Adjusting biaxial strain in the (110) plane to reach a set maximum zone-centre phonon frequency without LO shift for ZrN (rock salt)

The aim is to find the biaxial strain in the (110) plane at which the maximum zone-centre phonon frequency without LO shift of ZrN (rock salt) comes to 452 cm⁻¹, within 2 cm⁻¹, using vdW-DF calculations in SIESTA. Calculations can be carried out only at the following settings: 0, +1.5, +3 and +4.5 %.

A first run at 0 % yields 458 cm⁻¹. With the first run at the end of the available range and its result too high, all remaining candidates lie on one side. +1.5 % is tried next and gives 452 cm⁻¹. That result lies within the tolerance, so the search stops here after two runs.